Which of 13 crystals of space group P-3m1 has a density of states near the Fermi level of 0.30 states/eV per atom, within 0.03 states/eV per atom? We calculate the density of states near the Fermi level for one candidate at a time with r2SCAN in the unnamed plane-wave code. All crystal structures had been relaxed with PBE before these calculations.

As a guide, here is the known mean atomic mass of every candidate.

| candidate | mean atomic mass (u) |
|---|---|
| MgHfCu2S4 | 57.27 |
| Co2NiSi6 | 38.34 |
| CdCu2GeO4 | 47.02 |
| Mn3CdTe4 | 98.45 |
| Ni2Pd | 74.60 |
| Ti4Al2CN | 33.93 |
| Mn2Pd | 72.10 |
| ZrTi2C3 | 37.17 |
| MgCu2SiS4 | 38.47 |
| LiAuB2C2 | 41.59 |
| NiPd5 | 98.47 |
| LiAgB2C2 | 26.74 |
| NiPtTe2 | 127.24 |

A guide for crystals of space group P-3m1: when the mean atomic mass is higher, the density of states near the Fermi level is mostly higher. Earlier results show this.

Co2NiSi6 is tried first. Its density of states near the Fermi level is 0.22 states/eV per atom. The result falls short of the target, so a higher mean atomic mass is needed. CdCu2GeO4 has 47.02 u and gives 0.41 states/eV per atom. The last two results, joined by a straight line, point to a mean atomic mass of about 41.99 u. Nearest among the remaining crystals is LiAuB2C2, with 41.59 u. Its result is 0.24 states/eV per atom. This search found nothing. The target was 0.30 states/eV per atom. Read with the search rule, the results so far put the mean atomic mass of the wanted crystal between 41.59 u and 47.02 u. No remaining candidate has a mean atomic mass in that range. The nearest result was 0.24 states/eV per atom, for LiAuB2C2.